Search over share of N replaced by C for a set lattice parameter c in TaWN2 (Pmc2_1)

Question: which share of N replaced by C brings the lattice parameter c of TaWN2 (Pmc2_1) to 4.9759 Å, within 0.0020 Å? Method: MACE-MPA-0 in MACE. Calculations can be run at 0, 6.25, 12.5 and 25 % and at no other settings.

The first calculation is done at 6.25 %. It gives 4.9867 Å. The value lies above the target. A second point is needed. At 0 %, the result is 4.9762 Å. That is within the allowed distance from 4.9759 Å. The search is complete.